The task: find the biaxial strain in the plane normal to [001] at which TlPO4 (Cmcm) has a band gap of 0.79 eV, give or take 0.01 eV. Calculations with PBEsol, run in the unnamed plane-wave code, will answer it. Keep in mind that runs can only be done at the following settings: -3.82, -0.46, 0 and +3.14 %.

Our first try is at 0 %, and it gives 0.88 eV. Too high so far. One run is not enough to tell the direction, so the next calculation is at +3.14 %, giving 0.79 eV. Since this lies within the tolerance, no further runs are needed.